Task: find which of 11 crystals of space group C222 has a volume per atom of 16.13 Å³, within 0.30 Å³. The volume per atom is calculated for one candidate at a time with PET-OMAD-S in UPET.

The mean atomic mass is available for all candidates beforehand:

| candidate | mean atomic mass (u) |
|---|---|
| Mg3Ag5 | 76.53 |
| ZrHf2TiO8 | 52.01 |
| TiNb2Si6 | 44.69 |
| Si2SnO6 | 30.10 |
| Mg3Cu2Ag3 | 65.45 |
| Al4Cu2AsPSe4 | 54.73 |
| Zr2HfTiO8 | 44.73 |
| In4Cu2AsPSe4 | 84.01 |
| Ga4Cu2AsPSe4 | 68.98 |
| Ga6SbAsP4 | 61.58 |
| AlGa2P3 | 43.23 |

The choice is guided by earlier results for crystals of space group C222: a higher mean atomic mass there mostly comes with a larger volume per atom.

1. The search starts with Al4Cu2AsPSe4, whose volume per atom comes out as 21.36 Å³.
2. This is too high, so the next candidate has a lower mean atomic mass: AlGa2P3, with 43.23 u. It gives 20.23 Å³.
3. To lower the result, Si2SnO6 is tried, with a lower mean atomic mass of 30.10 u. It gives 16.22 Å³.

The crystal therefore meets the target 16.13 Å³, which completes the search.